A search among films that contain tantalum for a chosen work function

We look among 9 films that contain tantalum for one with a work function of 4.64 eV, within 0.05 eV. The work function is calculated with PBEsol in the unnamed code, one candidate after another. Earlier calculations provide the mean nearest-neighbour distance of every candidate. These values are collected in the following table.

| candidate | crystal structure | film | mean nearest-neighbour distance (Å) |
|---|---|---|---|
| TaCo2Cu(11-20) | P3m1 | 8.0 Å | 2.38 |
| Ta2Nb3CN4(110) | I4/mmm | 8.8 Å | 2.15 |
| Ta2Ni3(110) | P4/nmm | 4.4 Å | 2.41 |
| TaVC2(110) | P4/mmm | 8.6 Å | 2.06 |
| TaNbC(11-20) | P3m1 | 7.8 Å | 2.11 |
| TaMoN(101) | P4/nmm | 8.6 Å | 2.11 |
| Ta6Nb(10-11) | R-3 | 8.2 Å | 2.71 |
| TaNbN2(110) | Cmc2_1 | 4.1 Å | 2.07 |
| Ta2RuW(110) | P4/mmm | 11.2 Å | 2.67 |

The search is guided by a trend seen in earlier results for films that contain tantalum, namely that those with a larger mean nearest-neighbour distance mostly also have a larger work function.

The first candidate is TaVC2(110). Its work function is 3.87 eV. The result lies below the target, and we therefore turn to a crystal with a larger mean nearest-neighbour distance: TaCo2Cu(11-20), whose mean nearest-neighbour distance is 2.38 Å. It gives 4.46 eV. Drawing a straight line through the last two results, we expect the target near a mean nearest-neighbour distance of 2.48 Å. The closest remaining candidate is Ta2Ni3(110) (2.41 Å), which yields 4.65 eV. With this value inside the tolerance, the search is complete after three runs, and this crystal is the one sought.